The volume per atom across crystals of space group F-43m and the search for a target value

Which of 9 crystals of space group F-43m reaches a volume per atom of 32.0 Å³ within 0.7 Å³? We answer this by calculating each candidate in turn with MS2 in VASP 6.6.1.

For every candidate, we know the mean atomic mass in advance, as the table shows.

| candidate | mean atomic mass (u) |
|---|---|
| Mg2TlCd | 91 |
| LiNdMgHg | 94 |
| RbNdMgHg | 114 |
| Al5AgTe8 | 90 |
| K2GaBO4 | 28 |
| NaNdMgHg | 98 |
| AlCuAgPt | 98 |
| Mg2AlTl | 70 |
| KNdMgHg | 102 |

The search draws on earlier results for crystals of space group F-43m, in which the volume per atom is mostly larger where the mean atomic mass is higher.

The search starts with NaNdMgHg and yields 26.7 Å³.

The result falls short of the target. We therefore pick RbNdMgHg, whose mean atomic mass is higher at 114 u, and obtain 34.3 Å³.

A linear estimate from the last two results suggests a mean atomic mass of about 109 u. Among those left, KNdMgHg is nearest, at 102 u. Its result is 32.0 Å³.

This crystal is the one the search looks for, so it ends here.